The aim is to find the strain along [001] under uniaxial stress at which the volume per atom of Ga2SbAs (P-4m2) reaches 27.35 Å³, within 0.01 Å³, using PW91 calculations in SIESTA. The available settings are -1, -0.5, 0, +0.5 and +1 %, and runs at settings in between are not possible.

The search begins at -0.5 %, which gives 27.24 Å³. At present the value is too low. Physics tells us that stretching a crystal usually gives it more volume, so 0 % comes next. Its result is 27.30 Å³. The linear estimate through the last two points is about +0.42 %. At +0.5 %, the nearest setting available, the result is 27.35 Å³. Being within the tolerance, this result concludes the search.